We want the mean nearest-neighbour distance of Ge2N2O (Cmc2_1) to be 1.780 Å, within 0.001 Å, and vary the thickness of a film with (110) faces to get there. The calculations use r2SCAN in VASP. Only the following settings can be run: 4.9, 9.8, 14.8 and 19.7 Å.

Starting at 4.9 Å, the value comes out as 1.755 Å.
Next run: 9.8 Å, which gives 1.772 Å. It was chosen because the first run used a setting at one end of the range and gave too low a value, so all remaining candidates lie on one side.
That moved toward the target without reaching it. Going further, to 14.8 Å, gives 1.777 Å.
The last step went the right way but not far enough, so the next run is at 19.7 Å, further on. It gives 1.780 Å.
The result falls within the tolerance. No further runs are needed.